The question here is at which strain along [010] under uniaxial stress the uniaxial stress of ZnCd4SeS4 (Cm) reaches -0.560 GPa, within 0.100 GPa. I answered it with SevenNet-l3i5 calculations in SevenNet. Keep in mind that we can run it at -2.4, -1.2, +1.2 and +2.4 %, and at no other setting.

The first run was at -2.4 %, with a result of -1.122 GPa. The value so far is too low. Since more stretching needs more tensile stress, the next setting belongs on the side that corrects this, so I tried +1.2 %, which gives 0.547 GPa.

The linear estimate from the two latest runs is about -1.2 %. At -1.2 %, the nearest setting available, the result was -0.556 GPa. With -0.556 GPa at -1.2 %, the target is met. In all, this took three runs.

For reference, this is the full list of runs, in the same order as they were carried out.

```
strain (%)  uniaxial stress (GPa)
-2.4                       -1.122
1.2                         0.547
-1.2                       -0.556
```